Setting the mean nearest-neighbour distance of AlAgTe2 (P3m1) by share of Ag replaced by Li

Objective: find the share of Ag replaced by Li at which the mean nearest-neighbour distance of AlAgTe2 (P3m1) reaches 2.744 Å, within 0.001 Å. Method: PBEsol calculations in VASP 6.6.1. The accessible settings are limited to 0, 33.3, 66.7 and 100 %.

The search starts at 33.3 %, which gives 2.735 Å. The result is below the target. A second run at 66.7 % is needed to see which way to go, and it gives 2.744 Å. The result meets the target of 2.744 Å within tolerance. The search ends after two runs.